At what biaxial strain in the (10-10) plane does Ga6As5P (P3m1) reach a mean nearest-neighbour distance of 2.434 Å, to within 0.001 Å? I run PBEsol calculations in VASP to answer that. The available runs cover -2.4, -1.2, 0, +1.2 and +2.4 %, with nothing in between.

Starting at +1.2 %, I get a value of 2.430 Å. At this point the result is too low, and stretching a crystal usually moves its atoms apart. That points to +2.4 %, and the run there gives 2.437 Å. Although 2.434 Å falls between the results for the neighbouring settings +1.2 % and +2.4 %, neither of them comes within the tolerance, so the search ends without a match. Of the two, +2.4 % comes closest with 2.437 Å, and interpolating linearly between them puts the target near +1.9 %.